## A target maximum zone-centre phonon frequency without LO shift among crystals of space group P-6m2

This search looks for a maximum zone-centre phonon frequency without LO shift of 664.62 cm⁻¹, within 20.00 cm⁻¹, among 14 crystals of space group P-6m2. Each candidate is calculated in turn with PET-OMAD-S in UPET 0.3.1. For each candidate, the mean nearest-neighbour distance is known from previous calculations. These values are shown below.

```
candidate  mean nearest-neighbour distance (Å)
NiRh3                                    2.574
KSr2AsI2                                 3.277
Zr4AlGe                                  2.815
TaNb3C4                                  2.127
CaYGeH                                   2.476
HfNbC2                                   2.280
Ta2MoN3                                  2.195
Ti3MoN4                                  2.118
Mo2BAs                                   2.339
Mg4CuAs3                                 2.642
ZrMoC2                                   2.204
RbBa2PCl2                                3.207
AlGaIn2S6                                2.434
Zn3TlAs2P                                2.485
```

The choice of candidates follows a trend in earlier results for crystals of space group P-6m2. There, a larger mean nearest-neighbour distance mostly comes with a lower maximum zone-centre phonon frequency without LO shift.

Our first candidate, Zr4AlGe, yields 305.51 cm⁻¹.

This falls short of the target. The next candidate has a smaller mean nearest-neighbour distance. We choose Mo2BAs, with 2.339 Å, which yields 601.90 cm⁻¹.

A linear estimate from the last two results suggests a mean nearest-neighbour distance near 2.238 Å. The closest remaining candidate is ZrMoC2, with 2.204 Å. Its result is 714.33 cm⁻¹.

Fitting a straight line to the last two results gives a mean nearest-neighbour distance of about 2.264 Å. Of the candidates left, HfNbC2 lies closest with 2.280 Å. The calculation returns 682.56 cm⁻¹.

It matches 664.62 cm⁻¹ within the tolerance. The search ends after four runs.